The task is to find one of 9 crystals that contain carbon whose refractive index at 589 nm with excitons is 1.89, within 0.03. The refractive index at 589 nm with excitons is obtained from calculations with G0W0+BSE in VASP 6.6.1, made for a single candidate at a time. The crystal structures used here had been relaxed beforehand with r2SCAN+rVV10.

The table below lists the mean atomic mass, already known, for each of the candidates.

| candidate | structure | mean atomic mass (u) |
|---|---|---|
| Se2C | Pna2_1 | 56.7 |
| CO2 | rutile | 14.7 |
| CS2 | rutile | 25.4 |
| Se2C | Pa-3 | 56.7 |
| CO2 | Pa-3 | 14.7 |
| Se2C | Pnma | 56.7 |
| CO2 | Cmce | 14.7 |
| Se2C | rutile | 56.7 |
| CO2 | P4_2/mnm | 14.7 |

The candidates are chosen with a rule drawn from earlier results for crystals that contain carbon, in which those with a higher mean atomic mass have mostly shown a higher refractive index at 589 nm with excitons.

Taking Se2C (rutile) as the first candidate, we obtain a refractive index at 589 nm with excitons of 2.13. Being too high, this points towards a lower mean atomic mass. The candidate CS2, with a mean atomic mass of 25.4 u, gives 1.90. That agrees with 1.89 within the tolerance, so this crystal is the one we were looking for.